The task is to find the pressure at which InAuO (Cmme) has a change in volume per atom of -6.6 %, to within 0.5 %. The calculations use r2SCAN in GPAW 26.7.0. Calculations are available only at the following settings: 3, 6, 9 and 12 GPa.

The first run, at 6 GPa, gives -11.1 %. The value falls short of the target, but from one run the direction cannot be known. A second run at 9 GPa gives -14.5 %. Drawing a straight line through the last two points gives about 2.0 GPa for the target. The nearest setting we can use is 3 GPa. It gives -6.5 %. This is close enough to -6.6 % to stop, after three runs in total.